We search for the share of Zn replaced by Cd that brings the lattice parameter c of ZnTe (wurtzite) to 7.11 Å. The tolerance is 0.02 Å. All runs use PBEsol in the unnamed plane-wave code. Calculations can be done for 0, 16.7, 66.7, 83.3 and 100 % and for no other setting.

The first run, at 100 %, gives 7.52 Å. The first run at an extreme setting gave a value that was too high. This leaves settings on one side only. We therefore try 66.7 %. The result is 7.34 Å. A linear estimate from the last two runs points to about 24 %. We run at 16.7 %, the closest setting available. The result is 7.12 Å. This falls within the tolerance of the target value, 7.11 Å. The search ends after three runs.